## Lattice parameter a of AlBN2 (Amm2) as a function of pressure

We look for the pressure at which AlBN2 (Amm2) has a lattice parameter a of 5.7364 Å, within 0.0200 Å. The runs use MACE-MPA-0+D3(BJ) in MACE. The set of settings for which results can be obtained is limited to 0, 2, 4 and 6 GPa.

At 0 GPa, the first run yields 6.0565 Å. The value so far is too high. Since pressure usually shortens the lattice parameters, the next run uses 2 GPa. It gives 5.8556 Å. The linear estimate from the last two runs is about 3.2 GPa. The next run is at the nearest setting, 4 GPa, and gives 5.7338 Å. The result lies within the tolerance, and the search stops here, after three runs.